Here we search among crystals. There are 11 crystals of three elements to choose from. We want a minimum direct gap of 10.2 eV (within 0.2 eV). Each calculation uses GPAW with GLLB-SC and covers one candidate. Keep in mind where the structures come from. They were relaxed earlier with PBE+D3(BJ). Each candidate's mean atomic mass is known in advance. The table gives it:

| candidate | mean atomic mass (u) |
|---|---|
| ZrHfF8 (P2) | 42 |
| WMoSe4 (Pmmn) | 99 |
| W3MoSe8 (Pmm2) | 107 |
| ZrHfCl8 (P2) | 55 |
| PdPtCl4 (Pc) | 74 |
| MoSeS (Pm) | 69 |
| MgCdCl4 (P2/c) | 46 |
| WMoS4 (P-6m2) | 68 |
| ZrHfBr8 (P2) | 91 |
| PbBi4Te7 (P-3m1) | 161 |
| In2TeSe (Cm) | 109 |

For crystals of three elements, past results show a trend. When the mean atomic mass is higher, the minimum direct gap is mostly smaller. We let this guide the search.

First up: ZrHfBr8. We get a minimum direct gap of 4.8 eV.

To bring the value up, the next candidate has a lower mean atomic mass: MgCdCl4 (46 u). The result is 6.6 eV.

With the result below the target, the search moved to ZrHfF8, whose mean atomic mass is lower at 42 u, and obtained 10.2 eV.

We have found the crystal we were looking for. The search is over.